# Target mean nearest-neighbour distance among crystals of three elements

This page records a search among 14 crystals of three elements for a mean nearest-neighbour distance of 1.801 Å, with a tolerance of 0.040 Å. Each candidate is calculated in turn with PBEsol in VASP 6.6.1. The following table lists the candidates together with their mean atomic mass, known beforehand.

| candidate | mean atomic mass (u) |
|---|---|
| RbBr2F (P4/mmm) | 66.1 |
| AgGeAs (P4_2/mmc) | 85.1 |
| Ca3SnS (Pm-3m) | 54.2 |
| RuSi3O8 (Immm) | 26.1 |
| NiPtRu2 (C2/m) | 114.0 |
| HfSiO4 (Cmmm) | 45.1 |
| Co5CuO8 (F-43m) | 34.7 |
| Li3VO4 (I-42m) | 17.0 |
| Zn2CdP2 (P-42m) | 61.0 |
| HfNb7N8 (Pmmm) | 58.8 |
| K6I3N (Fm-3m) | 62.9 |
| In5As3P2 (Cm) | 86.1 |
| AgAu2Pt3 (Amm2) | 181.2 |
| CoRuSn2 (P6/mmm) | 99.4 |

The choice is guided by earlier results for crystals of three elements, in which candidates with a higher mean atomic mass mostly have a larger mean nearest-neighbour distance.

Starting with Zn2CdP2, the result is 2.479 Å.

This is above the target, so we move to a crystal with a lower mean atomic mass, namely Li3VO4 (17.0 u), which gives 1.811 Å.

This crystal is the one sought, which ends the search after two runs.